I look for the isotropic strain at which the volume per atom of TiN (rock salt) comes to 9.17 Å³, within 0.05 Å³, using PBE in the unnamed code. My calculations cover -5.73, -3.83, -1.33, -0.89, 0 and +1.28 % and nothing else.

Starting at 0 %, I get 9.58 Å³. So far the result is too high, and a stretched lattice has more volume per atom. I therefore tried −3.83 % next and got 8.52 Å³.

A linear estimate gives about −1.48 %. The nearest setting to that is −1.33 %, where the result is 9.20 Å³. This falls within the tolerance, so I ended the search.